Using UPET 0.3.1 and PET-MAD-S 1.6+D3(BJ), we search for the strain along [0001] under uniaxial stress at which InB2N3 (P3m1) reaches a density of 5.73 g/cm³ within 0.01 g/cm³. Calculations are available only at the following settings: -3.6, -2.4, -1.2 and 0 %.

At 0 %, the first result is 5.67 g/cm³.

So far the result is too low. We know that stretching a crystal usually lowers its density. Following that, the next run uses −2.4 % and yields 5.73 g/cm³.

With this result inside the tolerance, the search ends after two runs.